The task is to find the biaxial strain in the (111) plane at which the mean nearest-neighbour distance of SrTiO3 (cubic perovskite) reaches 2.08 Å, within 0.01 Å. Rigid-ion Morse calculations in LAMMPS 22 Jul 2025 provide the answer. We can run calculations only at -3, -2, -1 and 0 %.

Starting at 0 %, the result is 2.12 Å. The current result is too high, and stretching a crystal usually moves its atoms apart. The search therefore tries -1 % next and obtains 2.11 Å. The step helps but does not reach the target. The next run, at -2 %, gives 2.10 Å. The last step goes the right way but not far enough, so the next run moves on to -3 %. It gives 2.08 Å. This lies within the tolerance around the target of 2.08 Å, so the search stops after four runs.